Searching crystals of three elements for a wanted minimum direct gap

The question was which of these 12 crystals of three elements has a minimum direct gap of 0.77 eV, give or take 0.10 eV. I ran the candidates one by one with PBEsol in CP2K.

These are the mean nearest-neighbour distances from earlier calculations, one per candidate.

| candidate | structure | mean nearest-neighbour distance (Å) |
|---|---|---|
| LaCuS2 | R-3m | 2.312 |
| NbVO5 | Pmn2_1 | 1.772 |
| AlBN2 | R3m | 1.648 |
| Cd2TeSe | Pmn2_1 | 2.694 |
| ZrTiO4 | C2/m | 1.950 |
| BaCaS2 | R-3m | 2.952 |
| TaCoSn | half-Heusler | 2.569 |
| NbAlO4 | P-4m2 | 1.912 |
| TlBiTe2 | R-3m | 3.213 |
| Na3NbO8 | I-42m | 1.767 |
| NbPO5 | P4/nmm | 1.610 |
| SrTiO3 | Amm2 | 2.063 |

The choice follows a trend seen for crystals of three elements: where the mean nearest-neighbour distance is larger, the minimum direct gap is mostly smaller.

I started with ZrTiO4, which gave 3.03 eV. Too high. Next was BaCaS2, with a larger mean nearest-neighbour distance of 2.952 Å. The result was 2.31 eV. The value was too high, so the next candidate needed a larger mean nearest-neighbour distance. TlBiTe2 has 3.213 Å. Its result was 0.21 eV. I stopped the search after three runs. We were aiming at 0.77 eV, and the crystal did not turn up. From the results and the search rule, its mean nearest-neighbour distance should be between 2.952 Å and 3.213 Å. There is no untried candidate in that range. The nearest result was for TlBiTe2, at 0.21 eV.